# Locating a wanted volume per atom among crystals that contain barium

Among 10 crystals that contain barium, which one has a volume per atom of 29.21 Å³ to within 0.50 Å³? I find out by calculating candidates one by one with PBEsol, in VASP 6.6.1. Each candidate's mean atomic mass is given below. These values are known before the search starts.

```
candidate	structure	mean atomic mass (u)
BaCoO3	P6_3/mmc	48.9
Ba2NbSbO6	Amm2	58.5
Ba2ZrPbO6	Fm-3m	66.9
BaSrMn2F12	R-3m	35.2
BaZrNbPbO6	Pmmm	62.5
Ba2VAsN4	P4mm	57.1
BaEuHf2O6	P4/mmm	74.2
BaSiN2	Cmce	48.4
BaHgAs	P6_3/mmc	137.6
BaAg2GeSe4	I222	92.7
```

The choice is guided by a trend seen earlier for crystals that contain barium. Where the mean atomic mass is higher, the volume per atom is mostly larger as well.

The first candidate is BaAg2GeSe4, and its volume per atom comes out as 25.86 Å³. Too low. I therefore pick BaHgAs, whose mean atomic mass is higher at 137.6 u, and obtain 28.95 Å³. The search is complete after two runs, since this is the crystal sought.